Finding the pressure that gives HfSnS4 (P-3m1) a chosen minimum direct gap

Suppose we want the minimum direct gap of HfSnS4 (P-3m1) to be 2.44 eV, within 0.01 eV. At which pressure does this happen? We find out through calculations with G0W0@LDA, run in ABINIT 10.8.3. The structures used here were not relaxed with the same method but had been relaxed beforehand with PBE+D3(BJ). Only 0, 0.5, 1 and 2 GPa are available as settings for the runs, and any answer must be chosen from among them.

To get started, we calculate at 0 GPa and obtain 2.53 eV.

Since the first run sat at the edge of the available settings and its value was too high, all remaining candidates lie on one side. Of these, 1 GPa comes next, and it gives 2.48 eV.

If we draw a straight line through the two most recent results, it meets the target near 1.80 GPa. We therefore run at 2 GPa, the closest available setting, and get 2.44 eV.

The result lies within the tolerance, which means the search is finished. Reaching 2.44 eV took three runs.

The table below lists every run described above, in the order in which we carried them out.

| pressure (GPa) | minimum direct gap (eV) |
|---|---|
| 0 | 2.53 |
| 1 | 2.48 |
| 2 | 2.44 |